Among 10 crystals that contain sodium, the one with an elastic constant C13 of 33.46 GPa, within 1.00 GPa, is sought. The elastic constant C13 is calculated with LDA in SIESTA for one candidate at a time.

Below, each candidate is listed with its formation energy from earlier calculations.

```
candidate	structure	formation energy (eV/atom)
Na3LiO2	R-3m	-1.390
NaCuS	P4/nmm	-0.813
NaAlSe2	I-42d	-1.078
Na3Sb	P6_3/mmc	-0.484
NaCaP	P-62m	-0.894
NaGe2	CdI2 type	-0.050
Na2Li2SeS	R3m	-1.257
NaLi5P2	P3m1	-0.669
NaLi5Bi2	P3m1	-0.544
Na6BiSb	P-6m2	-0.458
```

For crystals that contain sodium, it is known from earlier results that a higher formation energy is mostly accompanied by a lower elastic constant C13. This trend is used to select the next candidate. As the first candidate, NaAlSe2 is calculated, and its elastic constant C13 comes out as 29.33 GPa. This result is below the target, so a crystal with a lower formation energy is taken next: Na2Li2SeS, whose formation energy is −1.257 eV/atom. It gives 26.42 GPa. The result for Na2Li2SeS moved away from the target, contrary to the rule of thumb, which shows that the formation energy is not the only factor. The search is continued. A lower formation energy is sought in the next candidate because the last result lies below the target. This leads to Na3LiO2, with −1.390 eV/atom, which gives 33.96 GPa. This is within the tolerance around the target of 33.46 GPa, so this crystal is the one sought. The search is ended after three runs.